Using the unnamed code with r2SCAN, the workflow calculates the mean nearest-neighbour distance of 13 crystals with the spinel structure one by one until it finds a value of 2.5173 Å, within 0.0090 Å.

The table below gives the mean atomic mass of each candidate, which is available before the search begins.

```
candidate  mean atomic mass (u)
ZnAl2O4                   26.19
Ga2CoO4                   37.48
MgRh2O4                   42.02
FeAl2O4                   24.83
MgIn2S4                   54.60
ZnGa2O4                   38.40
ZnIn2O4                   51.29
V2CoO4                    32.12
ZnCr2O4                   33.34
Zn2SnO4                   44.78
AlCo2O4                   29.83
Cr2FeO4                   31.98
AlNi2O4                   29.77
```

Among crystals with the spinel structure, earlier results show that those with a higher mean atomic mass mostly have a larger mean nearest-neighbour distance. This guides the choice of the next candidate.

The first calculation, for FeAl2O4, yields 1.9256 Å. With the last result too low, MgIn2S4 is chosen next for its higher mean atomic mass of 54.60 u. Its calculation gives 2.5150 Å. Since the result lies within the tolerance around the target of 2.5173 Å, this crystal is the one sought, and the search is complete.